Calculations with WC in SIESTA are used to find which of 14 crystals that contain chlorine has a density of 2.8 g/cm³. Candidates are taken one by one, and a deviation of up to 0.1 g/cm³ is accepted.

The mean atomic mass is already known for every candidate:

<table>
<tr><th>candidate</th><th>structure</th><th>mean atomic mass (u)</th></tr>
<tr><td>Li2HCl</td><td>R-3m</td><td>12.6</td></tr>
<tr><td>Sr2H2BrCl</td><td>P4mm</td><td>48.8</td></tr>
<tr><td>Ta2Cu2P3Cl3</td><td>Amm2</td><td>68.8</td></tr>
<tr><td>CsRbSCl6</td><td>F-43m</td><td>51.5</td></tr>
<tr><td>Rb2K3Cl5</td><td>C2/m</td><td>46.5</td></tr>
<tr><td>CaClF</td><td>P4/nmm</td><td>31.5</td></tr>
<tr><td>CaMgNCl</td><td>I-4m2</td><td>28.5</td></tr>
<tr><td>Ag2PtCl6</td><td>Fm-3m</td><td>69.3</td></tr>
<tr><td>CaHCl</td><td>P6_3/mmc</td><td>25.5</td></tr>
<tr><td>CsSnCl3</td><td>cubic perovskite</td><td>71.6</td></tr>
<tr><td>Cd2AsCl</td><td>R3m</td><td>83.8</td></tr>
<tr><td>Li2Cl3</td><td>R-3c</td><td>24.0</td></tr>
<tr><td>Na2HgCl3</td><td>P-3m1</td><td>58.8</td></tr>
<tr><td>Sr2Cl2O</td><td>Cmmm</td><td>52.4</td></tr>
</table>

For crystals that contain chlorine, earlier results show that the density is mostly higher where the mean atomic mass is higher. This helps in choosing which candidate to try.

First comes Ag2PtCl6, with a density of 5.2 g/cm³.

That is too high, so the next candidate has a lower mean atomic mass: CaClF, with 31.5 u. It gives 3.1 g/cm³.

A straight line through the last two results reaches the target at a mean atomic mass near 26.1 u. Next is CaHCl, closest at 25.5 u, which gives 2.6 g/cm³.

Joining the last two results by a straight line suggests a mean atomic mass of about 27.9 u. CaMgNCl, at 28.5 u, is the nearest remaining candidate and gives 2.8 g/cm³.

That settles it: this is the crystal that was looked for.